# Finding a band gap match among crystals that contain indium

Which of 11 crystals that contain indium has a band gap of 1.080 eV, within 0.100 eV? Candidates are calculated one by one with HSE06 in VASP 6.6.1. All structures were relaxed with PBE before these calculations. Candidates with their known mean atomic mass:

| candidate | structure | mean atomic mass (u) |
|---|---|---|
| InAlN2 | R-3m | 42.45 |
| AlIn2SbAs2 | I-4m2 | 88.04 |
| Cs2InAuBr6 | Fm-3m | 105.70 |
| Rb2InAuBr6 | Fm-3m | 96.22 |
| In2BiSb | R3m | 140.09 |
| InAgSi2O6 | I-42m | 37.49 |
| Al2GaIn2Sb5 | Imm2 | 96.21 |
| Al2GaInN4 | Pm | 36.82 |
| Al2In2As3P | R3m | 67.42 |
| AlGaIn2O6 | Cm | 42.23 |
| Sc2AlInN4 | P2/m | 35.97 |

The choice follows a trend seen before in crystals that contain indium. A higher mean atomic mass there mostly means a smaller band gap.

1. The first crystal calculated is Cs2InAuBr6, with a band gap of 0.000 eV.
2. The result is below target, so AlIn2SbAs2, with a lower mean atomic mass of 88.04 u, is next. It gives 0.570 eV.
3. Line through the last two results: mean atomic mass ≈ 72.24 u. Nearest candidate left is Al2In2As3P at 67.42 u. It gives 1.256 eV.

After three runs, the search stops here. The trend in the results and the search rule place the wanted mean atomic mass between 67.42 u and 88.04 u, and no untried crystal has a value there. The nearest was Al2In2As3P's, at 1.256 eV.